### Finding the biaxial strain in the (0001) plane at which HfN (NiAs type) reaches a target strain normal to the plane

To find the biaxial strain in the (0001) plane that gives HfN (NiAs type) a strain normal to the plane of −0.247 % (within 0.050 %), I ran a series of PBEsol calculations in GPAW 26.7.0. Of all the settings one might want, only -1, -0.5, +0.5 and +1 % can actually be computed.

At −1 % the result is 0.515 %. The value so far is too high. Since a crystal that is stretched in a plane usually gets thinner across it, the next setting to try is −0.5 %, which gives 0.248 %. From a straight line through the two most recent results, the target should be at about +0.43 %. The run at +0.5 %, as close as possible to that, gives −0.221 %. This result is close enough to −0.247 %, and the search ends after three runs.

The full list of runs, in the order they were carried out, is below.

| strain (%) | normal strain (%) |
|---|---|
| −1 | 0.515 |
| −0.5 | 0.248 |
| 0.5 | −0.221 |